Setting the volume per atom of Ir3RuO8 (R-3) through the choice of biaxial strain in the (0001) plane

Question: at which biaxial strain in the (0001) plane does the volume per atom of Ir3RuO8 (R-3) reach 9.57 Å³, within 0.01 Å³? We answer it with calculations using PBE in SIESTA 5.4.2. The available settings are -2.4, -1.6, -0.8 and 0 %. There are no runs at any other setting.

The first run is at −1.6 % and gives 9.67 Å³. We know that stretching a crystal usually gives it more volume. With the current value too high, that points to −2.4 %, and the run there gives 9.57 Å³. This lies within the tolerance of the target, and the search is done.